# In-plane stress of CaTl2Si2 (P4mm) as a function of biaxial strain in the (110) plane

We search for the biaxial strain in the (110) plane that brings the in-plane stress of CaTl2Si2 (P4mm) to -0.351 GPa within 0.070 GPa, using revPBE+D3(BJ) in CP2K. We can run calculations only at -1, -0.5, +0.5 and +1 %.

We start at +0.5 % and obtain 0.332 GPa. The current result is too high, and more stretching needs more tensile stress. The search therefore tries -1 % next and obtains -0.704 GPa.

The straight line through the two latest runs hits the target at about -0.49 %. We take -0.5 %, the nearest setting, and obtain -0.345 GPa. The result lies within the tolerance, which ends the search after three runs.